At which biaxial strain in the (100) plane does the strain normal to the plane of TaMoSe4 (Cm) reach 0.97 %, within 0.09 %? This is answered here by calculations with PBE+D3(BJ) in VASP. For reference, the available settings are -2, -1, +1 and +2 %, and no others.

A first run is made at +1 %. The result is -0.43 %. The current value is too low. From physics, a crystal that is stretched in a plane usually gets thinner across it, so the search steps to -1 %. This gives 0.46 %.

The last two points define a straight line that meets the target at about -2.1 %. At -2 %, the closest available setting, the value is 0.99 %. The value is now close enough to 0.97 %, and the search ends after three runs.

For reference, the runs above are collected below in the order they were made.

<table>
<tr><th>strain (%)</th><th>normal strain (%)</th></tr>
<tr><td>1</td><td>-0.43</td></tr>
<tr><td>-1</td><td>0.46</td></tr>
<tr><td>-2</td><td>0.99</td></tr>
</table>